The search covers 12 crystals of space group I-42d and looks for a band gap of 2.773 eV ± 0.200 eV. Each candidate gets its own mBEEF calculation in VASP 6.6.1.

The table lists the formation energy of every candidate, taken from earlier calculations.

| candidate | formation energy (eV/atom) |
|---|---|
| CdSiSb2 | 0.03 |
| MgSiAs2 | -0.42 |
| LiGaS2 | -1.19 |
| Ga2GeS | -0.31 |
| SiPbAs2 | 0.03 |
| ZnGeP2 | -0.25 |
| Ga2GeSe | -0.28 |
| ZnGeSb2 | -0.03 |
| LiGaSe2 | -1.02 |
| ZnBeS2 | -1.03 |
| GaAlP2 | -0.62 |
| MgZnS2 | -1.26 |

In crystals of space group I-42d, a higher formation energy usually comes with a smaller band gap, according to earlier results. The search relies on this. The first calculation treats LiGaS2 and yields 3.870 eV. The result exceeds the target. We move to a higher formation energy and pick LiGaSe2 (-1.02 eV/atom), which gives 2.820 eV. The result matches the target of 2.773 eV within the tolerance. This is the crystal the search looks for.